The task is to find, among 9 crystals of space group I-4m2, one with an effective electron mass of 0.25 mₑ, to within 0.05 mₑ. Each candidate needs its own r2SCAN calculation in the unnamed code. The following table shows, for each candidate, the band gap that earlier calculations report.

```
candidate  band gap (eV)
Y2ScInN4           1.221
LuScAs2O8          4.666
LuScTa2O8          4.494
AlGa2As3           1.384
LuScV2O8           3.149
MgHg4S5            0.383
LuScNb2O8          4.064
Ti2SiGeO8          3.096
Cd2PbSe2S          1.427
```

Earlier results for crystals of space group I-4m2 show that a larger band gap mostly goes with a larger effective electron mass. We use this to choose the next candidate.

AlGa2As3 comes first, with an effective electron mass of 0.08 mₑ. The value is too low. Next is Cd2PbSe2S, whose band gap of 1.427 eV is larger, and the result is 0.28 mₑ. The value is close enough to 0.25 mₑ, so this crystal is the answer.